This search looks for the pressure that gives Ba2HfTiO6 (P4/mmm) a band gap of 2.41 eV, within 0.01 eV. Each run is a calculation with LDA in Quantum ESPRESSO. A separate method, PBEsol, was used to relax the structures first. The calculations could be run only at 0, 3, 6 and 12 GPa.

The first run, at 0 GPa, gives 2.33 eV. Starting at one end of the range gave a value below the target. The search can now only go in one direction. It continues with 3 GPa. The result there is 2.37 eV. A linear estimate from the last two runs puts the target near 6.0 GPa. We run at 6 GPa, the nearest setting. The result is 2.41 eV. It lies within the tolerance of the target. No further run is needed.